The goal is a basal-plane lattice thermal conductivity at 300 K of 6.0 W/(m K), within 0.1 W/(m K), for CaZn2P2 (P-3m1). The setting to adjust is the strain along [0001] under uniaxial stress, and each run uses PET-OMat-S in UPET 0.3.1. Runs can only be set up at the following settings: -3, -2, -1 and 0 %.

Starting at 0 %, the result is 5.4 W/(m K). Since the starting setting was an extreme one and its result came out too low, the search can only move in one direction. Trying -1 % gives 5.7 W/(m K). Taking a straight line through the last two points, the target falls at about -2.0 %. Running at the nearest setting, -2 %, gives 6.1 W/(m K). That is close enough to 6.0 W/(m K) to lie within the tolerance, so the search stops after three runs.

In the table that follows, the runs described above are given in the same order as they were run.

| strain (%) | basal-plane lattice thermal conductivity at 300 K (W/(m K)) |
|---|---|
| 0 | 5.4 |
| -1 | 5.7 |
| -2 | 6.1 |